# Selecting from crystals of space group P6_3/mmc by formation energy

The question is which of 9 crystals of space group P6_3/mmc comes within 0.0600 eV/atom of a formation energy of -2.8397 eV/atom. Calculations with PBE in Quantum ESPRESSO check one candidate at a time.

Each candidate already has a calculated mean nearest-neighbour distance. The values are these:

```
candidate  mean nearest-neighbour distance (Å)
YVO3                                     2.049
HfC                                      2.224
Pt2Ge                                    2.592
BaReO3                                   2.197
Hf2SN2                                   2.265
NaNbS2                                   2.589
Pd2Ge                                    2.611
Ni2Ge                                    2.399
MgAu3                                    2.897
```

For crystals of space group P6_3/mmc, earlier results link a larger mean nearest-neighbour distance to a higher formation energy in most cases. The search uses this to pick candidates.

For Pt2Ge, the first candidate, the calculation gives -0.2201 eV/atom. Since the value is too high, we choose YVO3, whose mean nearest-neighbour distance is smaller at 2.049 Å. Its result is -2.8542 eV/atom. This crystal meets the target of -2.8397 eV/atom. The search ends after two runs.